### AlGa3O6 (Cm): adjusting the strain along [100] under uniaxial stress to obtain a set minimum direct gap

The question was at which strain along [100] under uniaxial stress AlGa3O6 (Cm) would have a minimum direct gap of 2.60 eV, to within 0.01 eV. Calculations with PBEsol in Quantum ESPRESSO 7.5 were used to answer it. For this question, the available settings were 0, +1.2, +2.4 and +3.6 %, and each run used one of these values.

The first run, at 0 %, gave 2.70 eV. With the first result too high at the outermost setting, only one direction was left to search. I then ran +2.4 %, and it gave 2.60 eV. This was within the tolerance of the target, so the search ended.